Here the question is which of 10 crystals that contain molybdenum gives a density of 8.58 g/cm³. A deviation of 0.20 g/cm³ is allowed. The density is calculated candidate by candidate, using PET-OMat-S in UPET. The mean atomic mass is already available for all candidates. The table gives it.

| candidate | structure | mean atomic mass (u) |
|---|---|---|
| Ca2TiMoO6 | I4/m | 32 |
| ZrV2MoSi4 | Pmm2 | 50 |
| ZrMoC2 | P-6m2 | 53 |
| VMoS5 | I4mm | 44 |
| Al2Co3Mo | P4/mmm | 54 |
| In2WMoAs2 | C2/m | 110 |
| HfMoN2O2 | C2/m | 56 |
| ZrW2MoN4 | P3m1 | 76 |
| WMoSi3Ge | P4mm | 73 |
| AlMoB | Cmcm | 45 |

The choice is guided by earlier results. In crystals that contain molybdenum, the mean atomic mass and the density mostly rise together. A higher mean atomic mass points to a higher density.

The first calculation is for Al2Co3Mo. It gives a density of 7.52 g/cm³. The value falls short. So the search moves to a higher mean atomic mass. Next is WMoSi3Ge, with 73 u. It yields 8.60 g/cm³. This is the crystal we were looking for.